A search of crystals that contain selenium for a given density

The target is a density of 7.774 g/cm³, within 0.090 g/cm³. The candidates are 12 crystals that contain selenium. They are calculated one after the other with PBE in Quantum ESPRESSO 7.5. The following table gives the mean atomic mass, known in advance, for all candidates:

```
candidate,mean atomic mass (u)
ZnHgSe2 (P3m1),105.98
Cd5Hg3Te6SeS (P1),127.53
ZrSe2 (fluorite),83.06
GaSe (NiAs type),74.35
TaRuSe4 (P2_1/c),99.65
Pb5SeS4 (R-3m),124.32
Ba2ZrTiSe6 (Pmm2),88.76
Pb3Se2S (P-3m1),135.27
MgHgSe2 (R3m),95.71
Pb4Te2SeS (Pmm2),149.38
Zn2SeO (P-4m2),56.43
Cu2GePbSe4 (I-4),90.35
```

The choice is guided by earlier results. For crystals that contain selenium, a higher mean atomic mass mostly means a higher density.

For the first candidate, MgHgSe2, the density is 5.523 g/cm³. The value falls short. A higher mean atomic mass should help, so Pb4Te2SeS (149.38 u) is next. It gives 7.760 g/cm³. This is within the tolerance. The search is complete.